Which of 11 crystals of three elements has an effective hole mass of 1.697 mₑ, within 0.050 mₑ? We calculate the effective hole mass with LDA in Quantum ESPRESSO 7.5, one candidate at a time. For the geometry, we used structures that had already been relaxed with r2SCAN. From earlier calculations we already know the minimum direct gap of every candidate. Here they are:

| candidate | structure | minimum direct gap (eV) |
|---|---|---|
| Li2GeS3 | Cmc2_1 | 2.5 |
| Ag2GeS3 | Cmc2_1 | 0.6 |
| Hf3SiO8 | Immm | 2.7 |
| HfSiO4 | P-3m1 | 3.8 |
| Y2H2C | I-4m2 | 1.2 |
| CsAuBr3 | I4/mmm | 0.6 |
| Sc5Al3N8 | P3m1 | 1.8 |
| CsTlF3 | Fm-3m | 2.6 |
| CsTlCl3 | Fm-3m | 1.5 |
| TaSbO5 | P2/m | 1.5 |
| ScIn3N4 | P3m1 | 0.5 |

Among crystals of three elements, earlier results show the effective hole mass mostly rising with the minimum direct gap: a larger minimum direct gap usually means a larger effective hole mass. This guides the search.

Our first run is for Ag2GeS3, which gives 0.903 mₑ.

Too low. Next is Li2GeS3, whose minimum direct gap is larger, at 2.5 eV. Its result is 0.652 mₑ.

Unexpectedly, Li2GeS3 lands further from the target than before. The minimum direct gap alone does not decide the result. We keep searching. We need a higher result, which points to a larger minimum direct gap. Hf3SiO8, with 2.7 eV, gives 1.710 mₑ.

That is close enough to the target of 1.697 mₑ, so the search ends with this crystal after three runs.